# Finding the pressure that gives Si7PbC8 (P3m1) a chosen maximum zone-centre phonon frequency without LO shift

At what pressure does the maximum zone-centre phonon frequency without LO shift of Si7PbC8 (P3m1) reach 965.33 cm⁻¹, to within 8.00 cm⁻¹? We answer this with calculations using PET-OMat-S in UPET. We can carry out runs at 0, 5, 10 and 20 GPa and at no other settings.

Starting at 0 GPa, we find 895.16 cm⁻¹. Starting at an end of the range gave a value that was too low. That leaves a single direction to search in, and the next choice is 10 GPa. It yields 942.18 cm⁻¹. Right direction, not far enough. At 20 GPa, one step further, the result is 982.06 cm⁻¹. Between 10 GPa and 20 GPa the result passes 965.33 cm⁻¹, but there is no setting in between to try, and neither end lies close enough. We report 20 GPa as the closest, with 982.06 cm⁻¹. A linear estimate places the target near 15.8 GPa.